Calculations with PBE+D3(BJ), carried out in VASP, were used to determine the pressure at which the lattice parameter c of TaMoSe2S2 (P3m1) equals 11.999 Å within 0.030 Å. Calculations are available only at the following settings: 0, 1.5, 3, 4.5 and 6 GPa.

Starting at 0 GPa, the value obtained is 12.346 Å. As pressure usually shortens the lattice parameters, and the value obtained so far was too high, the search continued with 1.5 GPa. The result was 12.134 Å. A straight line through the last two runs reaches the target at about 2.5 GPa. The nearest available setting is 3 GPa, which gives 11.980 Å. With 11.980 Å at 3 GPa, the target of 11.999 Å is met. In total, three runs were required.

All of the runs described in this section appear in the table below, ordered as they were performed.

```
pressure (GPa)   c (Å)
0               12.346
1.5             12.134
3               11.980
```